The aim is to find the pressure that brings the volume per atom of Rh (hcp) to 13.98 Å³, to within 0.02 Å³. Calculations use GFN1-xTB in tblite 0.8.0. We can run at 0, 1.5, 3, 4.5 and 6 GPa only.

At 3 GPa, the first result is 14.18 Å³.
Next comes 6 GPa, chosen because pressure lowers the volume per atom and the value so far is too high. This run gives 13.98 Å³.
The target of 13.98 Å³ is thus met within the tolerance after two runs.